To find the biaxial strain in the (001) plane at which GaB2PN2 (I-4m2) attains a minimum direct gap of 0.813 eV, within 0.005 eV, we performed a series of PBEsol calculations with CP2K. Since runs are possible only at 0, +1.2, +2.4 and +3.6 %, the answer is restricted to these values.

The first calculation, at +3.6 %, gives 0.882 eV. With the first run at the edge of the range giving too high a value, the search could continue in one direction only, and the run at +1.2 % then gave 0.811 eV. This value lies within the tolerance, so the search was complete after two runs. If one interpolates between the runs, the target of exactly 0.813 eV is reached near +1.27 %.